The aim of this search is to identify, among 11 crystals of space group R3m, one whose longitudinal speed of sound equals 2.86 km/s to within 0.20 km/s. Each candidate was calculated individually with UPET 0.3.1 at the PET-OMAD-S level. The table below gives the volume per atom of each candidate, taken from earlier calculations.

```
candidate    volume per atom (Å³)
Zr3CN                      14.744
GaBN2                       8.568
Ga2CS                      15.779
NbVC2                      12.492
ZrHfC                      16.547
Hg5Te2Se2S                 30.350
AlTlAsP                    24.859
Al3In2As2P3                23.346
Ga7SbAs5P                  23.093
Al3In2P5                   22.352
NbAg3TeS3                  27.080
```

Among crystals of space group R3m, a larger volume per atom has in earlier results mostly gone with a lower longitudinal speed of sound. The selection of candidates was guided accordingly.

We began with ZrHfC, obtaining a longitudinal speed of sound of 4.31 km/s. Since the result is too high, a candidate with a larger volume per atom was selected, namely Al3In2P5 (22.352 Å³), which gives 5.97 km/s. For Al3In2P5, the value departs from the target instead of approaching it. The volume per atom alone therefore does not account for the trend. Being above the target, this result points to a larger volume per atom. Hg5Te2Se2S, with 30.350 Å³, was therefore calculated next and gives 2.79 km/s. The search is thus completed with Hg5Te2Se2S, whose value of 2.79 km/s meets the target, after three runs.